## Tuning the density of Zr2HfCo6Si6 (C2/m) through the biaxial strain in the (100) plane

We look for the biaxial strain in the (100) plane that gives Zr2HfCo6Si6 (C2/m) a density of 7.097 g/cm³, within 0.010 g/cm³, using SevenNet-l3i5 calculations in SevenNet 0.13.0. The available runs cover 0, +1, +2 and +3 % and nothing in between.

We start at +1 % and obtain 7.166 g/cm³.

The value so far is too high. Since stretching a crystal usually lowers its density, the next setting to try is +2 %, which gives 7.097 g/cm³. The value meets the target of 7.097 g/cm³ within the tolerance. The search is complete after two runs.